I looked for a crystal among 11 crystals of space group R3m with a band gap of 1.55 eV, within 0.05 eV, calculating the band gap for one candidate at a time with HSE06 in VASP 6.6.1. Earlier calculations provide the formation energy for each candidate, as listed in the following table.

<table>
<tr><th>candidate</th><th>formation energy (eV/atom)</th></tr>
<tr><td>CuSiSbS</td><td>−0.247</td></tr>
<tr><td>CuSiAsS</td><td>−0.381</td></tr>
<tr><td>ZnAlAsSe</td><td>−0.752</td></tr>
<tr><td>Zn3Hg2Se4S</td><td>−0.617</td></tr>
<tr><td>CuSiPS</td><td>−0.418</td></tr>
<tr><td>GaBAsP</td><td>−0.195</td></tr>
<tr><td>CuSiBiS</td><td>−0.134</td></tr>
<tr><td>Mg2Zn3TeSe4</td><td>−0.972</td></tr>
<tr><td>Al3GaSb3P</td><td>−0.321</td></tr>
<tr><td>Ga4CdSb4S</td><td>−0.341</td></tr>
<tr><td>ScAgSeS</td><td>−1.317</td></tr>
</table>

Earlier results for crystals of space group R3m show that those with a higher formation energy mostly have a smaller band gap. I used this to guide the choice of the next candidate. For the first candidate, Ga4CdSb4S, the calculation gives 0.76 eV. To raise the result, I turned to Mg2Zn3TeSe4, which has a lower formation energy of −0.972 eV/atom. Its result is 1.53 eV. The search therefore ends here, with this crystal as the one sought.